Which of 14 crystals that contain yttrium has a degree of spin polarisation near the Fermi level of 100.55 %, within 3.00 %? The degree of spin polarisation near the Fermi level is calculated for one candidate at a time with PBE in CP2K 2026.2. All structures were taken from an earlier relaxation with PBEsol. Known values of mean atomic mass for all candidates:

```
candidate                 mean atomic mass (u)
YTiAl2O6 (R32)                            28.7
YNbFe4 (F-43m)                            67.5
YFe2 (cubic Laves)                        66.9
BaYCrCuO5 (P4mm)                          46.9
YVO3 (cubic perovskite)                   37.6
YZrFe4 (F-43m)                            67.3
YHfFe4 (F-43m)                            81.8
LaYV2O6 (P-3m1)                           42.6
YScFe4 (F-43m)                            59.5
BaYMnCuO5 (P4mm)                          47.2
YCrGe2 (Cmcm)                             71.5
YNi5 (P6/mmm)                             63.7
YTiO3 (R-3c)                              37.0
YFeO3 (cubic perovskite)                  38.5
```

Earlier results for crystals that contain yttrium show that those with a higher mean atomic mass mostly have a lower degree of spin polarisation near the Fermi level. This guides the choice.

YTiO3 is calculated first and gives 86.17 %.

The value is too low. Moving to a lower mean atomic mass, we take YTiAl2O6, whose mean atomic mass is 28.7 u, and obtain 100.00 %.

The result meets the target, so this crystal ends the search.